The aim is to find the biaxial strain in the (010) plane at which the density of ZnCdSeS (Cm) reaches 5.160 g/cm³, to within 0.020 g/cm³. The density is calculated with PET-MAD-S 1.6+D3(BJ) in UPET. Calculations are available only at the following settings: -3, -1.5, 0, +1.5 and +3 %.

A first calculation at +3 % gives 4.931 g/cm³. It is known that stretching a crystal usually lowers its density. With the current value too low, the next run therefore uses +1.5 % and returns 5.013 g/cm³. A straight line through the last two runs reaches the target at about -1.2 %. The nearest available setting is -1.5 %, which gives 5.165 g/cm³. This value is acceptable, being within the tolerance, and the search concludes with three runs in all.